A minimum direct gap of 3.168 eV, within 0.090 eV, is the target of this search among 9 crystals of three elements. For each candidate, the minimum direct gap is obtained from a separate r2SCAN+rVV10 calculation in the unnamed code.

For each candidate, the formation energy obtained in earlier calculations is shown below.

| candidate | formation energy (eV/atom) |
|---|---|
| MgZnO2 (Pmn2_1) | −2.28 |
| Al3As2P (Imm2) | −0.65 |
| CaSnO2 (P4mm) | −2.19 |
| SiGeO4 (I4_1md) | −2.41 |
| ScAlN2 (I-42d) | −1.70 |
| MgHgI4 (P-4m2) | −1.01 |
| La3ScO6 (Cm) | −3.70 |
| Y2Si2O7 (C2/m) | −3.56 |
| SrNiO3 (P6_3mc) | −2.00 |

Earlier results for crystals of three elements show that those with a higher formation energy mostly have a smaller minimum direct gap. This is used to guide the choice of candidates.

As the first candidate, Al3As2P is calculated, and its minimum direct gap comes out as 1.893 eV. This result is below the target, so a crystal with a lower formation energy is taken next: ScAlN2, whose formation energy is −1.70 eV/atom. It gives 3.131 eV. The target is thereby met within the tolerance, and this crystal is taken as the one looked for.